A target minimum direct gap among crystals of space group R3m

The search covers 13 crystals of space group R3m, looking for a minimum direct gap of 1.231 eV give or take 0.100 eV. Each candidate is calculated in turn, with LDA in GPAW 26.7.0.

The table lists the mean nearest-neighbour distance for each candidate, taken from earlier calculations.

```
candidate  mean nearest-neighbour distance (Å)
ZnCdSeS                                 2.3664
MgPbS2                                  2.5083
MgHgTeSe                                2.6457
WSe2                                    2.5082
Al2SbP                                  2.4305
GePbTe2                                 2.9861
Ga2AsP                                  2.3754
TlBiTeSe                                3.0239
AlBN2                                   1.6302
ZnBeS2                                  2.1332
MgPbTeSe                                2.8782
MoSeS                                   2.4205
ScBiTeSe2                               2.7563
```

Earlier results for crystals of space group R3m show that those with a larger mean nearest-neighbour distance mostly have a smaller minimum direct gap. This guides the choice here, though the rule is drawn from crystals of space group R3m only.

The first candidate is TlBiTeSe, with a minimum direct gap of 0.156 eV. That is too low, so next comes a crystal with a smaller mean nearest-neighbour distance: MgHgTeSe, at 2.6457 Å. It gives 0.265 eV. Since the value is too low, ZnCdSeS is chosen for its smaller mean nearest-neighbour distance of 2.3664 Å. Its result is 1.055 eV. Below the target, so the search moves to a smaller mean nearest-neighbour distance. ZnBeS2, with 2.1332 Å, gives 3.284 eV. The search ended without a match. The results so far and the rule guiding the search put the mean nearest-neighbour distance of the wanted crystal between 2.1332 Å and 2.3664 Å. No untried candidate falls in that range. The closest result was that of ZnCdSeS, at 1.055 eV.